**Screening crystals that contain tantalum for a target volume per atom**

A search was undertaken among 11 crystals that contain tantalum for a volume per atom of 11.0 Å³, within 0.3 Å³. Candidates are treated individually, with PBE+U in SIESTA 5.4.2. Each candidate's mean atomic mass, known beforehand, is given in the following table.

| candidate | structure | mean atomic mass (u) |
|---|---|---|
| Li2TaNbO6 | R3 | 38.4 |
| Ta3VS10 | Amm2 | 65.3 |
| TaPO5 | C2/m | 41.7 |
| K2TaNbO6 | R3m | 44.8 |
| K2TaVO6 | Fm-3m | 40.6 |
| Ta3VO10 | Amm2 | 53.8 |
| K2TaNbO6 | Fm-3m | 44.8 |
| TaNbO5 | Cmcm | 50.6 |
| ScTaO4 | P-4m2 | 48.3 |
| TaVO5 | C2/m | 44.6 |
| K2TaBiO6 | Fm-3m | 56.4 |

Within crystals that contain tantalum, earlier results suggest that the volume per atom is mostly larger where the mean atomic mass is higher. The candidates are chosen with this in mind.

The search started from Ta3VO10, for which the calculated volume per atom is 16.6 Å³.

The last result is too high, so a crystal with a lower mean atomic mass was taken next: K2TaNbO6 (Fm-3m), with a mean atomic mass of 44.8 u. It gave 13.0 Å³.

A straight line through the last two results places the target at a mean atomic mass of about 39.8 u. Of the remaining candidates, K2TaVO6 comes nearest, at 40.6 u, and it gave 12.1 Å³.

The result lies above the target. Accordingly, Li2TaNbO6 was selected, whose mean atomic mass of 38.4 u is lower. Its calculation yielded 10.9 Å³.

As this agrees with the target of 11.0 Å³, the crystal in question is the one sought, found after four runs.